**Searching crystals that contain calcium for a given minimum direct gap**

The question is which of 13 crystals that contain calcium has a minimum direct gap of 2.874 eV, within 0.100 eV. The minimum direct gap is calculated for one candidate at a time with PBE+D3(BJ) in GPAW. The table below lists the formation energy of each candidate, as known from earlier calculations.

```
candidate  structure  formation energy (eV/atom)
Ca2ZnN2       I4/mmm                      -0.778
CaInH2N        P-6m2                       0.103
K2CaH2Cl2     P4/mmm                      -1.351
CaMgPI           R3m                      -1.273
CaSnO2          P4mm                      -2.034
CaPbF4        P4/nmm                      -2.972
CaMg2I6         C2/m                      -1.575
CaZrI2O2        P4mm                      -2.593
SrCa2SnF8       P4mm                      -3.318
CaCdF4        P4/nmm                      -2.812
Ca2SnPbF8       P4mm                      -3.002
CaSnF4        P4/nmm                      -3.024
Ca4AsI5       I4/mmm                      -1.705
```

Earlier results for crystals that contain calcium suggest that a higher formation energy usually goes with a smaller minimum direct gap, and we use that to guide the choice. The first candidate, CaSnO2, gives 1.749 eV. This is too low. Going to a lower formation energy leads to CaSnF4, at -3.024 eV/atom, which gives 3.587 eV. Drawing a straight line through the last two points, the target corresponds to a formation energy near -2.640 eV/atom. The nearest remaining crystal is CaZrI2O2 (-2.593 eV/atom), which gives 2.319 eV. A linear estimate based on the last two results points to a formation energy of around -2.782 eV/atom. I took CaCdF4, whose formation energy of -2.812 eV/atom is closest, and got 2.850 eV. That is within tolerance, so this crystal is the answer to the search.